# Dependence of the mean nearest-neighbour distance of CoB (Pnma) on pressure

For CoB (Pnma), the pressure that gives a mean nearest-neighbour distance of 1.9502 Å within 0.0020 Å is determined with r2SCAN, using GPAW 26.7.0. Runs are possible only at the following settings: 0, 5, 10 and 20 GPa.

A first run is made at 0 GPa and gives 1.9538 Å. Because pressure usually brings the atoms closer together, and the value so far is too high, the search was moved to 10 GPa. A value of 1.9391 Å was found.

The results at 0 GPa and 10 GPa bracket the target. A run at 5 GPa is therefore made and yields 1.9463 Å. The search ends without a setting being found. The results for 0 GPa and 5 GPa, which are neighbours among the available settings, enclose 1.9502 Å, yet both lie outside the tolerance. 0 GPa comes closest, at 1.9538 Å. By linear interpolation, 1.9502 Å would be reached at about 2.4 GPa.

The runs are summarized in the following table in order of execution.

```
pressure (GPa)  mean nearest-neighbour distance (Å)
0                                            1.9538
10                                           1.9391
5                                            1.9463
```